## Screening point defects in crystals that contain sulfur for a chosen value of change in volume per atom

Among 11 point defects in crystals that contain sulfur, we look for one whose change in volume per atom is 1.816 %, allowing 0.200 %. Each candidate's change in volume per atom is calculated in turn using PBE+D3(BJ) in GPAW 26.7.0. The following table gives the distance to the site's neighbours of every candidate, as found in earlier calculations.

| candidate | crystal structure | defect | mean distance to neighbours (Å) |
|---|---|---|---|
| Mo4TeSeS6 | P3m1 | Cl-doped, cell of 36 atoms | 2.5118 |
| Mo4Te3SeS4 | P3m1 | 25% Cl | 2.5537 |
| Ti2TeSe2S | P-3m1 | 25% P | 2.3859 |
| Ga2SeS | P3m1 | I-doped, cell of 32 atoms | 2.8238 |
| TaInSe2S2 | Pm | Sn-doped, cell of 24 atoms | 2.6427 |
| HfSnS4 | P-3m1 | 25% Al | 2.4538 |
| TaS2 | R-3m | I-doped, cell of 24 atoms | 2.8614 |
| WMoSe2S2 | P3m1 | I-doped, +1.5% biaxial strain in the (0001) plane, cell of 24 atoms | 2.7726 |
| In4TeSe2S | P3m1 | 25% P | 2.4975 |
| SnSeS | P-3m1 | 12.5% Ta | 2.5500 |
| W2SeS3 | P3m1 | 12.5% V | 2.3636 |

Earlier results for point defects in crystals that contain sulfur show that those with a larger distance to the site's neighbours mostly have a larger change in volume per atom, and we use this to guide the choice of the next candidate.

HfSnS4 with 25% Al is calculated first, and its change in volume per atom is −2.834 %.

The value is too low. A larger distance to the site's neighbours should help, so we take I-doped Ga2SeS, whose distance to the site's neighbours is 2.8238 Å, and obtain 1.813 %.

This is the crystal we were looking for, so the search ends here after two runs.